## Matching a wanted static permittivity within crystals that contain chlorine

Out of 10 crystals that contain chlorine, which has a static permittivity of 8.14, within 0.80? I computed candidates one after another with PBE+D3(BJ) in VASP.

Each candidate's band gap, from earlier calculations:

```
candidate,structure,band gap (eV)
CaMgCl4,P2/m,4.96
SnCl4,P2/c,2.33
Mg2CdCl6,C2/m,4.17
YTeCl,P6_3mc,1.40
BeCl2,CdI2 type,5.83
Ca2BrCl3,P3m1,4.94
Be2BrCl3,Cm,6.07
BeCl2,Ibam,6.54
MgCl2,fluorite,3.41
ZnCdCl4,C2/m,3.65
```

For crystals that contain chlorine, previous calculations show band gap and static permittivity mostly moving in opposite directions: a larger band gap, a lower static permittivity. The choice follows from that.

The first candidate is CaMgCl4, with a static permittivity of 5.69.

Too low. A smaller band gap should help, so the next candidate is Ca2BrCl3, with a band gap of 4.94 eV. It gives 5.45.

Ca2BrCl3 breaks the rule of thumb and moves away from the target. The band gap isn't everything. As the value fell short of the target, Mg2CdCl6, whose band gap is smaller at 4.17 eV, was calculated next and gave 6.01.

As the value fell short of the target, ZnCdCl4, whose band gap is smaller at 3.65 eV, was calculated next and gave 8.56.

So this one matches 8.14, and the search ends here.